## Choosing pressure to set the lattice parameter b of Au2O3 (Fdd2)

At which pressure does the lattice parameter b of Au2O3 (Fdd2) reach 12.7708 Å, within 0.0040 Å? I answer this with PBEsol calculations in VASP. Runs are available at 0, 2, 4 and 6 GPa and at no other settings.

Starting at 2 GPa, I get 12.7922 Å. The value so far is too high. Since pressure usually shortens the lattice parameters, I moved to 4 GPa, which gives 12.7681 Å.

This meets the target within the tolerance, which ends the search after two runs. I estimate by interpolation that exactly 12.7708 Å corresponds to about 3.78 GPa.